## Minimum direct gap among crystals of space group P4/mmm

Target: a minimum direct gap of 4.061 eV, within 0.090 eV. Candidates: 9 crystals of space group P4/mmm. Method: rev-vdW-DF2 in CP2K, one calculation at a time. The geometries come from an earlier relaxation with r2SCAN. Known beforehand: the mean atomic mass of every candidate.

| candidate | mean atomic mass (u) |
|---|---|
| Sr3Zr2HfO9 | 51.2 |
| NaLaTi2O6 | 35.4 |
| Sr2TaAlO6 | 47.9 |
| Ba2ZrTiO6 | 51.0 |
| Ba2ScNbO6 | 50.9 |
| BaSrHf2O6 | 67.8 |
| Ba2SrHf3O9 | 69.4 |
| Zr3HfO8 | 48.3 |
| Ba2HfTiO6 | 59.7 |

For crystals of space group P4/mmm, a higher mean atomic mass mostly goes with a larger minimum direct gap. We use this to pick the next candidate.

First candidate: Sr3Zr2HfO9, giving 3.720 eV. The last result is too low. So a crystal with a higher mean atomic mass is next: Ba2HfTiO6, with 59.7 u. It gives 2.399 eV. Ba2HfTiO6 breaks the rule of thumb. Its result lies further from the target. Other factors besides the mean atomic mass matter. The search continues. Since the result is too low, the next candidate has a higher mean atomic mass. This is Ba2SrHf3O9, with 69.4 u. Its result: 4.035 eV. That is close enough to 4.061 eV. This crystal is the answer.